PBE calculations with VASP locate the biaxial strain in the (001) plane giving ZnSe (zinc blende) a minimum direct gap of 1.149 eV (tolerance 0.001 eV). The accessible settings are restricted to -1, -0.5, 0, +0.5 and +1 %.

At 0 %, the result is 1.145 eV.

The result lies below the target. To find the direction, we calculate at -1 % and obtain 1.152 eV.

A straight line through the last two runs reaches the target at about -0.57 %. The nearest available setting, -0.5 %, gives 1.149 eV.

With this result within tolerance, the search for 1.149 eV ends.